Objective: identify which of 12 films with (100) faces has a minimum direct gap of 2.947 eV, within 0.100 eV. The minimum direct gap is calculated with PBEsol in the unnamed plane-wave code, one candidate at a time.

Candidate mean nearest-neighbour distances from earlier calculations are tabulated below.

| candidate | crystal structure | film | mean nearest-neighbour distance (Å) |
|---|---|---|---|
| Zr5Ti5S2O18(100) | – | 10 Å, S at the surface | 1.96 |
| Pb3Te2S(100) | I4/mmm | 8.9 Å | 2.93 |
| Zn4CdTe4Se(100) | Imm2 | 4.3 Å | 2.51 |
| Cu2GeTeS2(100) | Imm2 | 7.8 Å | 2.28 |
| Mg2CdSeS2(100) | Cmc2_1 | 6.2 Å | 2.42 |
| HfSiO4(100) | Pmn2_1 | 6.0 Å | 1.75 |
| ZnBeGeSnP4(100) | I-4 | 13.5 Å | 2.25 |
| Mg2ZnCd2S5(100) | Imm2 | 4.0 Å | 2.35 |
| Cu2SiS3(100) | Cmc2_1 | 5.4 Å | 2.15 |
| SiGeO4(100) | Pmn2_1 | 5.6 Å | 1.72 |
| ScZrTaO6(100) | P4_2nm | 9.6 Å | 1.95 |
| In3AsP2(100) | Imm2 | 6.3 Å | 2.55 |

The choice of candidate follows a trend seen in earlier results for films with (100) faces. There, a larger mean nearest-neighbour distance mostly comes with a smaller minimum direct gap.

First run: Cu2GeTeS2(100), giving 0.186 eV.

To raise the value, a crystal with a smaller mean nearest-neighbour distance is taken: SiGeO4(100), at 1.72 Å. Its result is 2.900 eV.

The target of 2.947 eV is met by this crystal, and the search stops here.